Sequential MACE-MPA-0+D3(BJ) calculations in MACE are used to identify, among 12 crystals of three elements, a crystal with a longitudinal speed of sound of 6.60 km/s within 0.20 km/s. For guidance, the already known mean atomic mass of the candidates is tabulated below.

| candidate | structure | mean atomic mass (u) |
|---|---|---|
| Al5GaN6 | R32 | 24.1 |
| LiNbO3 | R3c | 29.6 |
| SiSn3C4 | P-43m | 54.0 |
| LaAlO3 | R-3c | 42.8 |
| TiSiO4 | I4_1md | 23.3 |
| TlCu7O4 | P2/m | 59.4 |
| SrZrO3 | cubic perovskite | 45.4 |
| AlInO3 | R32 | 38.0 |
| SiGeO4 | Cmmm | 27.5 |
| Ba2Cu2O3 | C2/m | 64.2 |
| In2AsP | R3m | 83.9 |
| Al3SbAs2 | Imm2 | 58.8 |

For crystals of three elements, a lower longitudinal speed of sound is mostly found together with a higher mean atomic mass, according to earlier results. Candidates are chosen accordingly. The first calculation, for SrZrO3, yields 7.39 km/s. This is above the target, so the next candidate has a higher mean atomic mass: SiSn3C4, with a mean atomic mass of 54.0 u. It gives 6.48 km/s. This crystal is therefore identified as the one sought, and no further candidates are examined.